Which of 9 crystals of space group R-3m has a volume per atom of 8.6 Å³, within 0.7 Å³, is settled here by calculating the candidates one after another with PET-MAD-S 1.6 in UPET 0.3.1. Listed below is the mean atomic mass of each candidate, which is already known.

```
candidate	mean atomic mass (u)
Zr4HfN5	61.34
LiMoO2	33.72
CdSnAs2	95.24
ZrHf	134.86
CsRbH2	55.10
ZrNb3C4	52.25
Zn6InBi	89.51
In2Ni3S2	67.12
CsRbCl2	72.32
```

Earlier results for crystals of space group R-3m show that those with a higher mean atomic mass mostly have a larger volume per atom. This guides the choice among the candidates. Starting with CsRbCl2, the calculation gives 39.3 Å³. With the value too high, LiMoO2 follows, having a lower mean atomic mass of 33.72 u. It gives 8.9 Å³. Here the tolerance is met, and this crystal is the one that was looked for.